Which of the 10 crystals that contain ruthenium has a density of states near the Fermi level of 0.255 states/eV per atom, give or take 0.020 states/eV per atom? I checked one candidate at a time with HISS+SOC calculations in the unnamed code. Relaxation of the structures was done earlier, with r2SCAN.

The table gives the mean atomic mass, known beforehand, for each candidate.

| candidate | structure | mean atomic mass (u) |
|---|---|---|
| Al3CuRu2 | Cmmm | 57.8 |
| CuRu5 | P-6m2 | 94.8 |
| Al3RhRu2 | Cmmm | 64.3 |
| Al3PtRu2 | Cmmm | 79.7 |
| IrRu | R-3m | 146.6 |
| PtRu5 | P-6m2 | 116.7 |
| Al3NiRu2 | Cmmm | 57.0 |
| AlRu5 | P-6m2 | 88.7 |
| NiRu5 | P-6m2 | 94.0 |
| Ti3Al2RuN2 | P3m1 | 40.8 |

To choose, I relied on what earlier results show for crystals that contain ruthenium: where the mean atomic mass is higher, the density of states near the Fermi level is mostly higher too. First up was IrRu, with a result of 0.671 states/eV per atom. Since the result was too high, I moved to a crystal with a lower mean atomic mass, AlRu5 (88.7 u), and got 0.505 states/eV per atom. Too high, so I picked Al3CuRu2, whose mean atomic mass of 57.8 u is lower. Its result was 0.192 states/eV per atom. Going by a straight line through the last two results, a mean atomic mass of about 64.0 u should hit the target. That made Al3RhRu2, with 64.3 u, the next choice, and it gave 0.248 states/eV per atom. Since this is within the tolerance, this crystal is the answer, found after four runs.